Aim: to find which of 11 crystals of space group R3m has a density of 5.578 g/cm³, within 0.100 g/cm³. The density is calculated with rev-vdW-DF2 in VASP, one candidate at a time. Below is the known mean atomic mass of every candidate.

| candidate | mean atomic mass (u) |
|---|---|
| Sc2Ge2Te5 | 97.02 |
| ZnSnTeSe | 97.67 |
| GePbBi2 | 174.45 |
| Zn3HgTe4 | 113.39 |
| NaBiHN | 61.75 |
| NbGeSnC | 74.06 |
| ZnSnSe2 | 85.51 |
| InBi3Se6 | 121.56 |
| Ge2C3 | 36.26 |
| AlBSbP | 47.63 |
| HgSbAs | 132.42 |

Earlier work on crystals of space group R3m shows that a higher mean atomic mass is mostly found together with a higher density, and this is used to direct the search. Zn3HgTe4 is calculated first, giving a density of 6.159 g/cm³. Above target. Next: ZnSnTeSe, lower mean atomic mass (97.67 u). Result: 5.850 g/cm³. The last two results, taken on a straight line, point to a mean atomic mass of about 83.83 u. The next candidate is therefore ZnSnSe2 (85.51 u), giving 5.138 g/cm³. A straight line through the last two results puts the target at a mean atomic mass of about 93.02 u. Of the remaining candidates, Sc2Ge2Te5 (97.02 u) comes nearest, and it gives 5.592 g/cm³. That identifies the crystal in question, and the search stops here.